# Finding a crystal with a chosen electron affinity among sheets that contain bromine

Here we search 14 sheets that contain bromine for an electron affinity of 4.315 eV within 0.070 eV. We run HSE06 calculations in VASP 6.6.1, one candidate after the other. The crystal structures were relaxed beforehand with a different method, PBE+D3(BJ). The following table gives the band gap for each candidate, as obtained in earlier calculations.

| candidate | form | band gap (eV) |
|---|---|---|
| SbBr3 | single layer | 3.2 |
| LiCuBr2 | 2 layers | 3.9 |
| ZrBrN | turned 180°, Br over N | 2.5 |
| AuBr | 2 layers | 2.7 |
| MgBr2 | 2 layers | 5.9 |
| Nb3Br8 | 2 layers | 0.3 |
| NbSe2Br2 | 2 layers | 1.9 |
| NbAlBr2N2 | single layer | 2.1 |
| CdBr2 | single layer | 4.5 |
| NbIBrO | single layer | 1.9 |
| MgCdBr2Cl2 | single layer | 4.9 |
| MgGeBr6 | 2 layers | 2.5 |
| MoTe4Br | 2 layers | 1.4 |
| GaCuBr4 | 2 layers | 1.6 |

We can use what is known about sheets that contain bromine. In earlier results, those with a larger band gap mostly had a smaller electron affinity, and we choose the next candidate accordingly. We begin with NbSe2Br2, which gives 3.887 eV. To bring the result up, we pick a crystal with a smaller band gap, namely MoTe4Br at 1.4 eV. The calculation gives 3.865 eV. This is a reminder that band gap is only a guide. The result for MoTe4Br went the wrong way, and the search goes on. We fell short, so next comes Nb3Br8, whose band gap of 0.3 eV is smaller. Its result is 4.294 eV. This crystal is the one we were looking for, since its result lies within the tolerance of the target.